The question here is which of 11 crystals that contain phosphorus has a band gap of 1.7 eV, to within 0.1 eV. We calculate the band gap for one candidate at a time with r2SCAN+rVV10 in VASP 6.6.1. The crystal structures were relaxed beforehand with PBEsol.

The mean atomic mass of all candidates is already available, as shown in the following table.

\begin{tabular}{lrr}
\hline
candidate & structure & mean atomic mass (u) \\
\hline
TaNb4P5 & P-6m2 & 71 \\
Ga2SbP & R3m & 73 \\
ScGaAsP & R3m & 55 \\
CaLiP & P-62m & 26 \\
AlInP2 & P3m1 & 51 \\
Y3Sb2P & Immm & 90 \\
BPO4 & P1 & 18 \\
Al4Sb3P & R3m & 63 \\
GaIn5Sb3P3 & Pm & 92 \\
GaAlP2 & I-42d & 40 \\
GdP & rock salt & 94 \\
\hline
\end{tabular}

The choice is guided by earlier results for crystals that contain phosphorus, in which candidates with a higher mean atomic mass mostly have a smaller band gap.

1. We start with Al4Sb3P, which gives 0.6 eV.
2. The value falls short of the target, which points to a lower mean atomic mass. The next candidate is AlInP2, with 51 u, giving 1.8 eV.

That matches the target of 1.7 eV, and the search stops after two runs.